Goal: pick, from 9 crystals of space group P-6m2, a crystal with an elastic constant C33 of 652 GPa within 30 GPa. The elastic constant C33 comes from PBEsol runs in the unnamed plane-wave code, one candidate at a time. We already know the volume per atom of each candidate from earlier calculations, listed here.

| candidate | volume per atom (Å³) |
|---|---|
| Ta2WN3 | 10.4 |
| CuRu3 | 13.0 |
| W3Mo2C5 | 10.2 |
| Ti4AlSiN2 | 12.4 |
| Al3Cd | 17.6 |
| Nb5MoN6 | 10.3 |
| Lu2ScAlO6 | 12.1 |
| ZrTaN2 | 11.0 |
| Na2LiCuS2 | 17.4 |

For crystals of space group P-6m2, earlier results link a larger volume per atom to a lower elastic constant C33 in most cases, and the search follows this trend.

First, CuRu3 yields 467 GPa. The result falls short of the target. We move to a smaller volume per atom and take ZrTaN2 (11.0 Å³), which yields 590 GPa. Too low. The next choice is Nb5MoN6, with a smaller volume per atom of 10.3 Å³, and it returns 647 GPa. The result lies within the tolerance, so this is the crystal we look for, found after three runs.